The task is to pick from 10 crystals that contain tin one whose effective hole mass is 0.8 mₑ, to within 0.1 mₑ. I run rev-vdW-DF2 calculations in VASP 6.6.1 for one candidate after another.

From earlier calculations, the candidates have the following minimum direct gaps.

| candidate | minimum direct gap (eV) |
|---|---|
| PbSnS2 (R3m) | 0.9 |
| SnPbTeS (Amm2) | 0.6 |
| SnBi2Te4 (R-3m) | 0.4 |
| SnPbNF (Amm2) | 1.1 |
| CdSnP2S6 (R-3) | 1.4 |
| BaSnO2 (Pma2) | 1.8 |
| SrSnS3 (R3m) | 0.6 |
| ZrSn4Se2S8 (P3m1) | 1.0 |
| V2Sn3O8 (C2) | 2.0 |
| Ge7SnSe8 (Cm) | 0.8 |

I choose using a trend from earlier results for crystals that contain tin: where the minimum direct gap is larger, the effective hole mass is mostly larger as well.

1. For Ge7SnSe8, my first candidate, I obtain 0.4 mₑ.
2. To bring the value up I need a larger minimum direct gap, so I calculate CdSnP2S6 (1.4 eV) and find 1.1 mₑ.
3. The straight line through the last two results crosses the target at a minimum direct gap of about 1.1 eV. I therefore calculate SnPbNF (1.1 eV), which gives 0.7 mₑ.

This crystal meets the requirement, and the search ends.